## Using the share of Ta replaced by Nb to bring the lattice parameter c of Ta3Co2Cu (P4/mmm) to a wanted value

For Ta3Co2Cu (P4/mmm), we look for the share of Ta replaced by Nb at which the lattice parameter c comes to 11.04 Å, allowing a deviation of 0.01 Å. Each run uses r2SCAN in the unnamed code. Calculations are available only at the following settings: 0, 33.3, 50, 83.3 and 100 %.

To start, we try 33.3 %, which gives 11.09 Å.

One run cannot show whether to increase or decrease the setting, and the value is too high. At 0 % we obtain 11.04 Å.

Here the result meets the target within the tolerance, and the search is complete after two runs.